At what pressure does HfTiO4 (I-4m2) reach a lattice parameter c of 10.218 Å, to within 0.020 Å? Calculations with revPBE in SIESTA 5.4.2 can settle this. You can't pick an arbitrary value here. Runs are possible only at 0, 3, 6 and 12 GPa.

The run at 6 GPa is the starting point, and it yields 10.033 Å. At this point the result is too low. The physics helps here: pressure usually shortens the lattice parameters. So 3 GPa is the sensible next step, and it returns 10.139 Å. From the last two results, a straight line hits the target at roughly 0.8 GPa. The nearest setting, 0 GPa, gives 10.231 Å. That meets the target within the tolerance, and the search ends here.